Task: find the biaxial strain in the (100) plane at which the volume per atom of Ga2O3 (C2/m) reaches 10.73 Å³, within 0.02 Å³. Calculations with PBEsol in VASP answer this. The available settings are -2, -1, 0, +1 and +2 %, and nothing in between can be run.

Starting at 0 % yields 10.58 Å³.

Because stretching a crystal usually gives it more volume, a value that is too low calls for a move toward +2 %. There the result is 10.74 Å³.

Here the search ends, since the result is within the tolerance.

Between the runs, exactly 10.73 Å³ would fall near +1.88 %.